**Ni3Cu3Sn2 (Pm): adjusting biaxial strain in the (010) plane to reach a set strain normal to the plane**

At what biaxial strain in the (010) plane does Ni3Cu3Sn2 (Pm) have a strain normal to the plane of 1.10 %, within 0.20 %? r2SCAN runs in VASP 6.6.1 are used to find out. At -2.4, -1.2, +1.2 and +2.4 % a run is possible, and at no other setting.

Starting at +1.2 % yields -1.05 %. Current value: too low. It is known that a crystal that is stretched in a plane usually gets thinner across it. Accordingly, -1.2 % comes next and gives 1.07 %. Here the search ends, since the result is within the tolerance.